Our question is this: which biaxial strain in the (001) plane brings the mean nearest-neighbour distance of ZrHfSi2O8 (I-4m2) to 1.6924 Å, to within 0.0020 Å? To find out, we run calculations with PBEsol in VASP. Only the settings -4.5, -3, -1.5 and 0 % can be used for the runs, so we have to pick from this list.

At 0 %, the first calculation gives 1.7130 Å. The current result is too high. We can use what we know, namely that stretching a crystal usually moves its atoms apart, to pick -1.5 % as the next setting. It gives 1.7027 Å.

With a straight line through the two latest results, we expect the target near -3.0 %. The nearest setting we have is -3 %, and there we get 1.6926 Å. Good, that lies within the tolerance of the target value. The search ends here.